Setting the lattice parameter b of AlB7N8 (Pmm2) with the pressure: a worked example

Here is our question. At which pressure does the lattice parameter b of AlB7N8 (Pmm2) reach 12.9299 Å, within 0.0400 Å? We answer it with PBE+D3(BJ) calculations in VASP 6.6.1. Only the following settings can be chosen for a run: 0, 1, 2 and 3 GPa.

We begin at 0 GPa. The first run gives 13.3084 Å.

The current value is too high. Here the physics helps, since pressure usually shortens the lattice parameters. The next setting is therefore 1 GPa. It gives 12.9293 Å. This value lies within the tolerance. The search ends after two runs.